**Which shear strain between [110] and [001] gives La3AlC (Pm-3m) the required mean nearest-neighbour distance**

We search for the shear strain between [110] and [001] that brings the mean nearest-neighbour distance of La3AlC (Pm-3m) to 2.816 Å within 0.001 Å, using SevenNet-l3i5 in SevenNet. The setup permits calculations at 0, +1.2, +2.4 and +3.6 % and at no other settings.

The first run, at 0 %, gives 2.819 Å. The search opens at the extreme end of the range, and the result there is too high. That leaves settings on one side only. We run +2.4 % next and obtain 2.813 Å. From the last two runs, a linear estimate gives about +1.2 %. The closest setting is +1.2 %, and it gives 2.816 Å. This is close enough to 2.816 Å to meet the tolerance, so no further runs follow.